Which of 10 crystals that contain aluminium has a Young's modulus of 90.4 GPa, within 6.0 GPa? To find out, the Young's modulus is calculated with r2SCAN in the unnamed code, one candidate at a time.

The following table lists the volume per atom of the candidates, known from earlier calculations.

```
candidate    structure  volume per atom (Å³)
ThAl8Ni4        I4/mmm                  14.6
Al5Ga3As4N4         Cm                  16.6
Al6SbAs4P           Cm                  23.5
BaAlGa           P-6m2                  30.0
LaYAl2O6        P4/mmm                  10.4
Al6Sb3As2P        P31m                  25.6
AlInO3            R-3c                   9.9
K2AlInTe4        I-42m                  34.0
AlTlAsP           Pmm2                  25.0
ScAl2In3N6        P31m                  13.5
```

Earlier results for crystals that contain aluminium show that those with a larger volume per atom mostly have a lower Young's modulus. This guides the choice of the next candidate.

We begin with K2AlInTe4. Its Young's modulus comes out as 31.0 GPa. That is too low, so the next candidate should have a smaller volume per atom: BaAlGa, at 30.0 Å³. It gives 68.5 GPa. A linear estimate from the last two results points to a volume per atom near 27.7 Å³. The closest remaining candidate is Al6Sb3As2P, with 25.6 Å³, and its result is 94.2 GPa. This is the crystal the search was looking for, found after three runs.